At what pressure does the minimum direct gap of BaTiO3 (P4mm) come to 2.35 eV, within 0.01 eV? This is settled by calculations with PBE in the unnamed code. Runs could be performed at -1, 0, 0.3, 0.7, 1.5, 3, 5, 7.5 and 10 GPa and at no other settings.

A first calculation at 0 GPa gives 2.39 eV. With the value too high and only one run so far, a second run at -1 GPa is needed. It yields 2.42 eV. By a linear estimate from the last two runs, the target lies at about 1.33 GPa. The nearest setting, 1.5 GPa, yields 2.35 eV. The result meets the target of 2.35 eV within the tolerance, so the search stops here.